### Finding a target formation energy among crystals of space group Pmn2_1

Candidates are 12 crystals of space group Pmn2_1. Want formation energy at -0.567 eV/atom, within 0.070 eV/atom. r2SCAN in the unnamed plane-wave code, one at a time.

Mean atomic mass is already known for every candidate. Listed below.

```
candidate,mean atomic mass (u)
IrGeP,99
OsTeSe,132
GaAlSb2,85
FeNiB2,34
CuSnSb,101
V2RuWO10,39
MgBi2O6,60
TiGeO4,31
V2CoRhGe2,68
GaAlAs2,62
InNi2As,77
Cu2BiSbS4,73
```

Earlier results on crystals of space group Pmn2_1: mean atomic mass and formation energy mostly rise together. A higher mean atomic mass usually means a higher formation energy. This guides which candidate to try.

1. Began with V2RuWO10, which gives -1.948 eV/atom.
2. Too low a result points to a higher mean atomic mass, and GaAlSb2, at 85 u, is calculated next, yielding -0.239 eV/atom.
3. Linear estimate: mean atomic mass near 76 u. Nearest remaining candidate is InNi2As, at 77 u. Got -0.254 eV/atom.
4. The value is too high. With a lower mean atomic mass of 68 u, V2CoRhGe2 is next and gives -0.316 eV/atom.
5. Too high. Next comes MgBi2O6, whose mean atomic mass is lower at 60 u. Its result is -1.248 eV/atom.
6. From the last two results, a straight line points to a mean atomic mass of about 66 u. Ran GaAlAs2 (62 u): -0.542 eV/atom.

This is the crystal we were looking for. The search ends.